## Tuning the uniaxial stress of LiLaZn4Ge4 (P4mm) by strain along [110] under uniaxial stress

For LiLaZn4Ge4 (P4mm), the uniaxial stress depends on the strain along [110] under uniaxial stress. Using PBEsol in SIESTA 5.4.2, we search for the strain along [110] under uniaxial stress that gives 0.923 GPa, within 0.200 GPa. Consider only -3, -1.5, +1.5 and +3 %, since runs at any other setting are not possible here.

At -1.5 %, the calculation yields -1.112 GPa. The value so far is too low. Since more stretching needs more tensile stress, the next setting is +3 %. It gives 2.022 GPa. A straight line through the last two runs reaches the target at about +1.4 %. The nearest available setting is +1.5 %, which gives 0.936 GPa. This meets the target of 0.923 GPa within the tolerance. The search ends after three runs.

The following table lists each run in turn, from first to last.

| strain (%) | uniaxial stress (GPa) |
|---|---|
| -1.5 | -1.112 |
| 3 | 2.022 |
| 1.5 | 0.936 |